**Finding a wanted maximum zone-centre phonon frequency without LO shift among crystals that contain lanthanum**

Here the question is which of 12 crystals that contain lanthanum has a maximum zone-centre phonon frequency without LO shift of 239 cm⁻¹, within 10 cm⁻¹. To answer it, I calculate the maximum zone-centre phonon frequency without LO shift with SevenNet-l3i5 in SevenNet 0.13.0, one crystal at a time.

The following table lists the volume per atom for every candidate, as known from earlier calculations.

| candidate | structure | volume per atom (Å³) |
|---|---|---|
| LaTi2BiO6 | R32 | 12.40 |
| La3TiAl2O9 | P4/mmm | 11.56 |
| NaLaZr2O6 | P4/mmm | 14.38 |
| RbLaRu2O6 | P4/mmm | 12.86 |
| LaScAl2O6 | R32 | 10.50 |
| LaYAl2O6 | Fm-3m | 10.70 |
| LaNbSi2O8 | I-4m2 | 12.14 |
| LaLuSO2 | P3m1 | 21.56 |
| LaScAl2O6 | Imm2 | 10.51 |
| LaAl2InO6 | R32 | 10.76 |
| LaAl2Ga2 | P-3m1 | 23.21 |
| La5ScO9 | P3m1 | 15.76 |

Within crystals that contain lanthanum, the earlier data show that a larger volume per atom usually means a lower maximum zone-centre phonon frequency without LO shift. This guides which crystal I look at next.

1. I begin the search with NaLaZr2O6 and obtain a maximum zone-centre phonon frequency without LO shift of 739 cm⁻¹.
2. To bring the value down, I go to a crystal with a larger volume per atom: LaAl2Ga2 (23.21 Å³). It gives 240 cm⁻¹.

This is the crystal I was looking for, so the search ends here.